For 9 crystals of two elements, the volume per atom is computed candidate by candidate with AM05 in SIESTA until one reaches 19.14 Å³ within 0.50 Å³. The mean atomic mass of each candidate is known beforehand and listed below.

| candidate | structure | mean atomic mass (u) |
|---|---|---|
| TiRh | CsCl type | 75 |
| Li2Se | antifluorite | 31 |
| SnAs | rock salt | 97 |
| LiCl | rock salt | 21 |
| CdS | zinc blende | 72 |
| SrCl2 | fluorite | 53 |
| SnSe | Pnma | 99 |
| TiO2 | I4_1/amd | 27 |
| GaP | wurtzite | 50 |

Previous results for crystals of two elements establish a tendency for the volume per atom to be larger where the mean atomic mass is higher. The search makes use of this. The first calculation, for SnAs, yields 24.18 Å³. The next candidate, CdS, has a lower mean atomic mass of 72 u, chosen because the last result was too high. Its result is 22.31 Å³. From a linear fit to the last two results, the target corresponds to a mean atomic mass near 30 u. Li2Se, at 31 u, is calculated next: 18.05 Å³. Linear estimate: mean atomic mass of about 41 u. Among the remaining candidates, GaP (50 u) is nearest and yields 20.24 Å³. Over four runs, the search yields no match. A mean atomic mass between 31 u and 50 u is indicated for the sought crystal by the data obtained and by the search rule. Among the untried candidates, none lies within these bounds. Li2Se gives the closest result, 18.05 Å³.